### Selection from crystals that contain tellurium by density

Among 9 crystals that contain tellurium, a crystal with a density of 5.72 g/cm³, within 0.06 g/cm³, is sought. Each candidate is calculated in turn with SevenNet-0 using SevenNet 0.13.0. Each candidate is listed below with its mean atomic mass, which is already known.

| candidate | structure | mean atomic mass (u) |
|---|---|---|
| BiSb3Te4Se2 | Pm | 124 |
| Zn6TeSeS4 | R3 | 61 |
| Cd4TeSeS2 | P1 | 90 |
| Ag2GeTeS2 | Imm2 | 80 |
| Zn5Te2S3 | C2 | 68 |
| Cu4SiGeTe6 | Cm | 93 |
| Ba2WTeO8 | I-4 | 60 |
| MgZn2CdTe4 | Cm | 97 |
| Cd3Te2Se | I4/mmm | 112 |

Earlier results for crystals that contain tellurium show that a higher mean atomic mass mostly comes with a higher density. This trend guides the choice of candidates.

The first candidate is Ba2WTeO8, with a calculated density of 5.57 g/cm³. With the result too low, the search turns to a higher mean atomic mass. Zn6TeSeS4, with 61 u, gives 4.52 g/cm³. With Zn6TeSeS4, the result moved away from the target instead of toward it. The mean atomic mass evidently does not account for everything, and the search continues. Since the value falls short of the target, a crystal with a higher mean atomic mass is chosen next. This is Cu4SiGeTe6, at 93 u, which gives 5.73 g/cm³. This crystal therefore meets the criterion, and the search stops after three runs.